**Finding a crystal with a set effective electron mass among crystals of space group Cmc2_1**

We search 8 crystals of space group Cmc2_1 for an effective electron mass of 1.7 mₑ within 0.1 mₑ, calculating each candidate separately with r2SCAN+rVV10 in VASP 6.6.1.

Earlier calculations supply these values of the band gap for the candidates:

| candidate | band gap (eV) |
|---|---|
| Sn4Te3S | 0.6 |
| Na2Se3 | 0.8 |
| Na2Se2S | 1.0 |
| CrH2O2 | 1.1 |
| ScInTe3 | 0.7 |
| Na2S3 | 1.5 |
| Cs2S3 | 1.7 |
| ScHO2 | 5.0 |

Earlier results for crystals of space group Cmc2_1 show that those with a larger band gap mostly have a larger effective electron mass. This guides the choice among the candidates.

The first candidate is ScInTe3, with an effective electron mass of 0.5 mₑ.

Too low, so we choose ScHO2, whose band gap is larger at 5.0 eV. Its result is 1.7 mₑ.

That matches the target of 1.7 mₑ within the tolerance, and the search ends after two runs.